The task is to find the biaxial strain in the (001) plane at which Si5Sn (P2_1/m) has a band gap of 0.427 eV. A deviation of 0.009 eV is allowed. Each run is a calculation with r2SCAN+rVV10, done in VASP. Only the following settings can be computed: -1, 0, +1 and +2 %.

The first setting is 0 %. The value there is 0.338 eV. This is too low. One run does not show which way to go. So a second run is made at −1 %. It gives 0.207 eV. A linear estimate from the last two runs gives about +0.7 %. The nearest available setting is +1 %. There we get 0.425 eV. The target of 0.427 eV is reached within the tolerance. The search ends after three runs.